## Status of the search among crystals that contain arsenic for a wanted band gap

The question is which of 13 crystals that contain arsenic has a band gap of 1.569 eV, within 0.080 eV. I answer it by calculating the candidates one after another with HSE06 in VASP. For the structures I used geometries previously relaxed with r2SCAN.

The candidates are listed below with their known values of mean atomic mass.

| candidate | structure | mean atomic mass (u) |
|---|---|---|
| GaIn4Sb3As2 | Cm | 104.4 |
| AlGa4As5 | R3m | 68.0 |
| Al2AsP | Pmn2_1 | 40.0 |
| Al5Ga3As8 | Cm | 59.0 |
| GaAl3As4 | R3m | 56.3 |
| ZnAlAsS | R3m | 49.8 |
| ZrRhAs | half-Heusler | 89.7 |
| PtAs2 | Pa-3 | 115.0 |
| GaAl3As4 | P-43m | 56.3 |
| Zn2Ge2SbAsP2 | P1 | 66.8 |
| In4As3P | R3m | 89.4 |
| B3AsP2 | Cmc2_1 | 28.2 |
| ZnSnAs2 | Amm2 | 83.5 |

Among crystals that contain arsenic, earlier results show that a higher mean atomic mass mostly goes with a smaller band gap. I let this guide which candidate to try.

I started with PtAs2. Its band gap comes out as 0.599 eV. The value is too low. So the next pick is ZnSnAs2, whose mean atomic mass is lower, at 83.5 u. It gives 0.165 eV. The result for ZnSnAs2 moved away from the target, against the rule of thumb, so the mean atomic mass is not all that counts. I continue the search. Since the result is too low, I moved to Al2AsP, whose mean atomic mass is lower at 40.0 u. The result is 2.087 eV. A straight line through the last two results puts the target at a mean atomic mass of about 51.7 u. Of the remaining candidates, ZnAlAsS comes nearest (49.8 u), and it gives 2.282 eV. Against the rule of thumb, ZnAlAsS took the result further from the target. The mean atomic mass is clearly not the only factor, and the search goes on. Since the result is too high, I moved to AlGa4As5, whose mean atomic mass is higher at 68.0 u. The result is 1.546 eV. That result, 1.546 eV for AlGa4As5, is close enough to 1.569 eV, and the search ends here after five runs.